Using MACE 0.3.16 with MACE-MPA-0+D3(BJ), candidates from 12 crystals that contain gallium are calculated one by one until one has a formation energy of −0.65 eV/atom within 0.09 eV/atom.

Listed below is the volume per atom for each candidate, taken from earlier calculations.

<table>
<tr><th>candidate</th><th>volume per atom (Å³)</th></tr>
<tr><td>Y3GaO6 (R3)</td><td>13.30</td></tr>
<tr><td>YGaIn2O6 (R3)</td><td>12.50</td></tr>
<tr><td>Zn2AlGa2InO8 (C2/m)</td><td>10.95</td></tr>
<tr><td>Al2GaInO6 (P-3m1)</td><td>10.35</td></tr>
<tr><td>AlGaInSb3 (Imm2)</td><td>30.62</td></tr>
<tr><td>ZnGa4CdO8 (F-43m)</td><td>11.14</td></tr>
<tr><td>ScGa5N6 (R3)</td><td>11.73</td></tr>
<tr><td>GaIn7As2P6 (Pm)</td><td>25.85</td></tr>
<tr><td>Al2GaInSe6 (R3)</td><td>21.60</td></tr>
<tr><td>Li3AlGa2O6 (C2/m)</td><td>8.56</td></tr>
<tr><td>GaBN2 (Pmm2)</td><td>12.10</td></tr>
<tr><td>Y2AlGa2InN6 (P1)</td><td>13.68</td></tr>
</table>

For crystals that contain gallium, a larger volume per atom has mostly gone with a higher formation energy in earlier results. The choice is guided by that.

Starting with AlGaInSb3 gives −0.07 eV/atom.

Above target, so the search moves to a smaller volume per atom: GaIn7As2P6 at 25.85 Å³ gives −0.20 eV/atom.

Linear estimate: a volume per atom near 9.34 Å³. The closest remaining candidate is Li3AlGa2O6 at 8.56 Å³, which yields −2.46 eV/atom.

Drawing a straight line through the last two points suggests a volume per atom of roughly 22.41 Å³, so Al2GaInSe6 (21.60 Å³) is next. It gives −0.63 eV/atom.

This is the crystal that was looked for. It meets −0.65 eV/atom, and the search needed four runs.